Here is how I found the share of Mg replaced by Cd at which Mg2Ge (antifluorite) has a mean nearest-neighbour distance of 2.810 Å, to within 0.003 Å. All runs were done with PET-OMat-S in UPET. Runs are possible only at 0, 25, 50, 75 and 100 %, so that is the set of settings to choose from.

My starting point was 0 %, and the result there was 2.776 Å.

With the first run at the very end of the range and its value too low, there was just one direction left to go. 25 % came next and gave 2.801 Å.

The change was in the right direction, only too small, so I moved further to 75 %. That gave 2.845 Å.

With the target somewhere between the results at 25 % and 75 %, I chose 50 %, between the two, and obtained 2.809 Å.

Since this lies within the tolerance, the search was complete after four runs.

All of the runs described so far are listed below, from first to last.

| share replaced (%) | mean nearest-neighbour distance (Å) |
|---|---|
| 0 | 2.776 |
| 25 | 2.801 |
| 75 | 2.845 |
| 50 | 2.809 |